## Looking through films with (010) faces for a given ionisation energy

I used LDA in GPAW to find which of 15 films with (010) faces reaches an ionisation energy of 5.8 eV. The tolerance was 0.1 eV, and each run covered one candidate. The crystal structures had been relaxed beforehand with PBEsol, a different method from the one used here. Each candidate's band gap is known from earlier calculations, as follows:

```
candidate          crystal structure                    film  band gap (eV)
Ga2InP3(010)                    Imm2                  11.8 Å            0.8
BaSrI2F2(010)                 P2_1/m                   9.1 Å            4.0
Sn2TeS(010)                       Cm                   8.5 Å            0.7
Bi4Te3S3(010)                     Cm                   4.2 Å            1.3
ZnBeTeS(010)                      Cm                   9.7 Å            2.2
Ga3AsP2(010)                      Cm                  17.5 Å            0.9
Sc2AlIn3N6(010)                    –  10 Å, N at the surface            0.4
ZnBe2CdTe3Se(010)                 Cm                   4.1 Å            2.8
AlGa2As2P(010)                  Imm2                  11.9 Å            0.9
Bi2Se3(010)                     Pnma                   8.2 Å            1.1
Li4BrCl3(010)                   C2/m                   9.1 Å            4.6
Al2GaP3(010)                    Imm2                  11.6 Å            1.2
K3S2Cl3O7(010)                     –   8 Å, S at the surface            3.3
SiGeN2O(010)                      Cc                   8.5 Å            2.4
ZrHfSO3(010)                       –  10 Å, S at the surface            2.3
```

For films with (010) faces, earlier results link the two properties. Those with a larger band gap mostly have a higher ionisation energy. I picked candidates on that basis. I started with AlGa2As2P(010), which gives 5.3 eV. The result is below the target. I moved to a crystal with a larger band gap, Bi4Te3S3(010) with 1.3 eV. It comes out at 4.8 eV. With Bi4Te3S3(010), the rule of thumb failed. Other factors besides band gap matter here. Being too low, the result pointed to a larger band gap. K3S2Cl3O7(010) (3.3 eV) was calculated next and gave 6.3 eV. Joining the last two results with a straight line, the target falls at a band gap of about 2.6 eV. Of the remaining crystals, ZnBe2CdTe3Se(010) is closest, at 2.8 eV. It gives 5.8 eV. That settles it, after four runs in total.